# Screening of crystals of four elements by elastic constant C11

The aim was to find which of 9 crystals of four elements had an elastic constant C11 of 182.9 GPa, within 5.0 GPa. The elastic constant C11 was calculated for one candidate at a time with SevenNet-l3i5 in SevenNet 0.13.0.

Each candidate's mean nearest-neighbour distance, known from previous calculations, is shown in the table below.

| candidate | mean nearest-neighbour distance (Å) |
|---|---|
| Na2TaSbO6 (R-3) | 2.0724 |
| HfIn2CdO6 (P-6m2) | 2.0929 |
| ScTiGa2O6 (R3) | 1.9683 |
| TiPbSeO2 (P4mm) | 2.1839 |
| Sr3LiTaO6 (R-3c) | 2.1715 |
| AlCo2Ag2P (P3m1) | 2.3668 |
| Cu6PdRuN2 (P4/mmm) | 2.0924 |
| Ta4AlGeC2 (P-6m2) | 2.3435 |
| AlGaSbP (R3m) | 2.4655 |

The choice was guided by earlier results for crystals of four elements, in which a larger mean nearest-neighbour distance mostly went with a lower elastic constant C11.

For Cu6PdRuN2, the first candidate, the elastic constant C11 came out as 278.6 GPa.

The value was above the target. A larger mean nearest-neighbour distance was needed, and AlCo2Ag2P, at 2.3668 Å, gave 170.7 GPa.

A straight line through the last two results put the target at a mean nearest-neighbour distance of about 2.3358 Å. Of the candidates left, Ta4AlGeC2 came nearest, at 2.3435 Å, and gave 265.3 GPa.

The search ended without a match. From the results so far and the rule that guided the search, the wanted crystal was expected to have a mean nearest-neighbour distance between 2.3435 Å and 2.3668 Å, but none of the untried candidates fell in that range. The closest result was that of AlCo2Ag2P, at 170.7 GPa.